Calculations with r2SCAN in VASP 6.6.1 are used to determine the strain along [001] under uniaxial stress at which the uniaxial stress of Pb2TeSe (P4mm) comes to 0.558 GPa, within a tolerance of 0.070 GPa. In answering it, we can draw only on calculations at -1, -0.5, +0.5 and +1 %, the settings at which runs are possible.

A first calculation at +0.5 % returns 0.318 GPa. The result up to this point is too low. It is known that more stretching needs more tensile stress, so the setting has to be shifted accordingly, and with +1 % the calculation gives 0.603 GPa.

This meets the target of 0.558 GPa within the tolerance, and so the search is finished. By interpolating between the results, we estimate that 0.558 GPa exactly would correspond to about +0.921 %.